Among 10 crystals of space group Fmm2, one with a density of 4.2 g/cm³, within 0.1 g/cm³, was sought by calculating candidates in sequence with tblite 0.8.0 and GFN1-xTB. Below, each candidate is listed with its mean atomic mass, which is already known.

```
candidate   mean atomic mass (u)
B8AsN7                      16.2
Si4GeSn3                    67.6
B8PN7                       13.5
B8SbN7                      19.1
Al3GaAs2P2                  45.3
SiGe2Sn                     73.0
SiSn3                       96.1
AlGaAsP                     50.7
Si3Ge4Sn                    61.7
SiC3                        16.0
```

Earlier results show a tendency among crystals of space group Fmm2: a higher mean atomic mass mostly goes with a higher density. This served as a guide for the choice. I began with AlGaAsP, which gave 3.8 g/cm³. With the result too low, a higher mean atomic mass was called for, and Si3Ge4Sn (61.7 u) came next, giving 4.2 g/cm³. Its value matches the target of 4.2 g/cm³ within the tolerance, so this is the crystal I was looking for.